Biaxial strain in the (100) plane required for a target mean nearest-neighbour distance in GaCuSeS (Cc)

The biaxial strain in the (100) plane at which the mean nearest-neighbour distance of GaCuSeS (Cc) reaches 2.320 Å, within 0.002 Å, is sought by calculations with PBE in VASP 6.6.1. Runs are possible only at the following settings: -2.4, -1.2, 0, +1.2 and +2.4 %.

A first run is made at 0 % and gives 2.345 Å.

Because stretching a crystal usually moves its atoms apart, and the value so far is too high, the search was moved to -1.2 %. A value of 2.332 Å was found.

A straight-line estimate through the last two points gives about -2.3 %. The nearest available setting is -2.4 %, and it yields 2.320 Å.

With this, 2.320 Å is reached within the tolerance, and no further setting is tried.

A complete list of the runs, in the order in which they were carried out, is given below.

| strain (%) | mean nearest-neighbour distance (Å) |
|---|---|
| 0 | 2.345 |
| -1.2 | 2.332 |
| -2.4 | 2.320 |